Finding the right pressure for a target band gap of Ga2O3 (corundum)

For Ga2O3 (corundum), which pressure brings the band gap to 3.53 eV, give or take 0.02 eV? We find out by running r2SCAN in the unnamed plane-wave code. Keep in mind that the runs are limited to -2, -1, 0, 3, 7, 15, 30, 50, 75 and 100 GPa.

At 0 GPa, the first result is 3.57 eV. This lies above the target. To see which way the value moves, we run at 7 GPa as well and get 3.88 eV.

A straight line through the last two runs reaches the target at about -0.9 GPa. The nearest available setting is -1 GPa, and it gives 3.52 eV. This lands close enough to 3.53 eV, and we stop.